For Mg8SeS7 (P3m1), we search for the strain along [1-100] under uniaxial stress that brings the uniaxial stress to -0.55 GPa. A result within 0.05 GPa counts as a match. The method is PBE, and the program is VASP 6.6.1. The runs are limited to -1, -0.5, +0.5 and +1 %.

The first run is at -0.5 %. It gives -0.27 GPa. It is known that more stretching needs more tensile stress. The current value is too high, so the next setting was -1 %. This run gave -0.53 GPa. This result is within the tolerance. The search took two runs in total.